This section searches 12 crystals of space group R-3m for a crystal with a minimum direct gap of 2.1 eV, to within 0.1 eV. Each candidate in turn is calculated in VASP with PBE+D3(BJ).

For every candidate the volume per atom is already known from earlier calculations. The table below collects these values.

| candidate | volume per atom (Å³) |
|---|---|
| Bi2Te3 | 33.635 |
| LiLaBr4 | 27.396 |
| ZrNCl | 17.180 |
| Bi2S3 | 25.475 |
| Sc2Te3 | 28.433 |
| ZnBi2Se4 | 25.297 |
| La2Se3 | 31.898 |
| PbBi6Te10 | 33.664 |
| Bi2Se3 | 28.233 |
| Ta2Mo2O11 | 15.680 |
| ZnCl2 | 21.254 |
| ZnBr2 | 25.175 |

Previous results for crystals of space group R-3m indicate that a larger volume per atom mostly comes with a smaller minimum direct gap. Candidates are chosen with this in mind.

Calculated first, Bi2S3 has a minimum direct gap of 0.6 eV. Since the value falls short of the target, the search moves to ZrNCl, whose volume per atom of 17.180 Å³ is smaller. Its result is 2.1 eV. Thus ZrNCl is the crystal sought, with a value of 2.1 eV, found after two runs.